## The band gap of crystals that contain tin: a screening study

This search looks among 14 crystals that contain tin for a band gap of 4.29 eV within 0.20 eV. Candidates are taken one by one, and each is calculated with HSE06@PBE in GPAW. Before these calculations, all structures were relaxed with a different method, r2SCAN. The mean atomic mass of each candidate is already known and is listed below.

| candidate | structure | mean atomic mass (u) |
|---|---|---|
| MoSn2 | P6_222 | 111 |
| Si6GeSnO16 | C2/m | 26 |
| Zn2SiSnN4 | Pc | 42 |
| K2GeSnBr6 | Pm | 75 |
| SiGe2SnO8 | C2 | 35 |
| SnC | P3m1 | 65 |
| Ge2SnN4 | Pm | 46 |
| MgCdSn2O4 | Pm | 55 |
| Ge2SnTe3 | Cm | 108 |
| SnO2 | P6_222 | 50 |
| In2Sn2O7 | Fd-3m | 53 |
| CsSnF3 | R3c | 62 |
| HfSnO4 | P4/mmm | 60 |
| Cd4SiSnO8 | F-43m | 52 |

For crystals that contain tin, earlier results suggest that the band gap is mostly smaller where the mean atomic mass is higher. We use this as a guide. The first candidate is Cd4SiSnO8, and its band gap comes out as 2.12 eV. The result lies below the target, so we pick Si6GeSnO16, whose mean atomic mass of 26 u is lower. Its result is 5.65 eV. We next take SiGe2SnO8, whose mean atomic mass of 35 u is closest to the linear estimate of 36 u from the last two results. It gives 4.81 eV. A linear estimate from the last two results places the target near a mean atomic mass of 41 u. The nearest remaining candidate is Zn2SiSnN4 (42 u), which yields 2.91 eV. After four runs, we stop the search without having found the crystal we were looking for. The rule we followed, together with the values obtained so far, places the wanted mean atomic mass between 35 u and 42 u. No candidate left on the list lies in that interval. The nearest value we obtained was 4.81 eV, for SiGe2SnO8.